Using PET-OMAD-S in UPET 0.3.1, candidates from 8 crystals that contain rhodium are calculated one after another until one has a Grüneisen parameter of 2.27, within 0.02.

For each candidate, the formation energy from earlier calculations is as follows.

| candidate | structure | formation energy (eV/atom) |
|---|---|---|
| Al4RhIr3 | Im-3m | -0.9691 |
| HfRh3 | Cu3Au type | -0.7470 |
| NbRh | P4/mmm | -0.4196 |
| LiGa2Rh | Heusler | -0.5680 |
| ZrRh3 | Cu3Au type | -0.7076 |
| CaRh2Si2 | I4/mmm | -1.0222 |
| Al3Rh | Cu3Au type | -0.4947 |
| TiRh3 | Cu3Au type | -0.6467 |

Earlier results for crystals that contain rhodium show that those with a higher formation energy mostly have a larger Grüneisen parameter. This guides the choice here.

1. First: TiRh3, with a Grüneisen parameter of 2.08.
2. Below the target. A higher formation energy is tried with LiGa2Rh (-0.5680 eV/atom), which gives 1.97.
3. LiGa2Rh goes the wrong way despite its formation energy. Other factors count too, and the search continues. To bring the value up, NbRh follows, whose formation energy of -0.4196 eV/atom is higher. Result: 2.85.
4. A linear estimate gives a formation energy of about -0.5174 eV/atom. The closest remaining candidate is Al3Rh, at -0.4947 eV/atom, with 2.26.

This is the crystal that was sought, and the search ends.